The task is to find a transverse speed of sound of 2.7 km/s, within 0.1 km/s, among 13 crystals of three elements. Candidates are calculated one at a time using r2SCAN+D3(BJ) in the unnamed code. Earlier calculations give the volume per atom of each candidate:

\begin{tabular}{lr}
\hline
candidate & volume per atom (Å³) \\
\hline
Na7LiSe4 (P-43m) & 24.369 \\
Sr6GaN5 (P6\_3/mcm) & 20.567 \\
PdTeSe (P3m1) & 21.864 \\
Zn3TeS2 (I-4m2) & 21.979 \\
MgGeN2 (P3m1) & 11.786 \\
AgInTe2 (I-42d) & 33.471 \\
MgTiO3 (R-3) & 10.120 \\
GaAlN2 (R-3m) & 8.716 \\
MgGeO3 (R-3) & 9.601 \\
La2ReO5 (P4/n) & 14.544 \\
InAgS2 (I-42d) & 24.223 \\
SrCa2F6 (I4/mmm) & 14.168 \\
BeSnP2 (I-42d) & 19.562 \\
\hline
\end{tabular}

For crystals of three elements, earlier results link a larger volume per atom to a lower transverse speed of sound in most cases. Candidates are picked with this in mind.

Starting with BeSnP2, we obtain 3.7 km/s. Since the value is above the target, we turn to Na7LiSe4, with a larger volume per atom of 24.369 Å³. It returns 2.5 km/s. From the last two results, a linear estimate points to a volume per atom of roughly 23.568 Å³. Among those left, InAgS2 is closest with 24.223 Å³. It returns 1.7 km/s. InAgS2 did not follow the expected trend: its result lies further from the target. Other factors besides the volume per atom matter, and the search continues. Since the value is below the target, we turn to PdTeSe, with a smaller volume per atom of 21.864 Å³. It returns 1.6 km/s. Against the rule of thumb, PdTeSe took the value further from the target. The volume per atom alone does not decide the outcome, and we go on. To raise the value, the next candidate has a smaller volume per atom. This is Sr6GaN5 at 20.567 Å³, giving 2.7 km/s. The result is close enough to 2.7 km/s, and this crystal completes the search.